Using tblite with GFN1-xTB, we search for the biaxial strain in the (0001) plane at which the density of AlIn2AsP2 (P3m1) equals 4.38 g/cm³, allowing 0.01 g/cm³. Runs can be performed at -3, -1.5, 0, +1.5 and +3 %, but not at any intermediate setting.

The first calculation, at +3 %, yields 4.30 g/cm³. The value we have is too low, and stretching a crystal usually lowers its density. This places the next run at +1.5 %, which returns 4.38 g/cm³. This is within the tolerance, so the search ends here after two runs.